The target is a band gap of 1.844 eV for KNaTa2O6 (Amm2), with a tolerance of 0.010 eV. The biaxial strain in the (001) plane is varied, and each setting is calculated with LDA in GPAW. Relaxation of the structures was done earlier, with PBEsol. Only the values 0, +1.5, +3 and +4.5 % can be sampled in the calculations.

The starting point is 0 %. It gives 2.107 eV. Run one used the outermost setting, and the value came out too high. The remaining settings are all on one side. The search moved to +3 %. This run gave 1.925 eV. The last two runs, joined by a straight line, point to about +4.3 %. At +4.5 %, the nearest available setting, the result is 1.837 eV. With 1.837 eV at +4.5 %, the target of 1.844 eV is met. In total, three runs were made.